## Adjusting the share of Ge replaced by Si to reach a required lattice parameter c of MgCo6Ge6 (P6/mmm)

The aim is to find the share of Ge replaced by Si that brings the lattice parameter c of MgCo6Ge6 (P6/mmm) to 7.534 Å, with a tolerance of 0.005 Å. Runs were done with PET-OMat-S in UPET 0.3.1. Only a fixed set of settings can be used for the runs, namely 0, 33.3, 66.7, 83.3 and 100 %.

The first run, at 33.3 %, gives 7.614 Å.

As the result is too high and the direction is not yet clear from one point, 66.7 % was tried as well. This gives 7.545 Å.

The last step went the right way but not far enough, so 83.3 % is tried next. It gives 7.533 Å.

The target of 7.534 Å is thus met within tolerance, and the search stops here.